At which strain along [0001] under uniaxial stress does Si4PbC5 (R3m) have a uniaxial stress of 3.980 GPa, to within 0.400 GPa? We address this with PET-OMat-S calculations in UPET. Calculations could be carried out at -1, -0.5, +0.5 and +1 % and at no other settings.

The first run, at +0.5 %, gives 2.027 GPa.

The result so far is too low. It is known that more stretching needs more tensile stress. The next run therefore uses +1 %. It gives 3.996 GPa. The result is within the tolerance. No further runs are needed.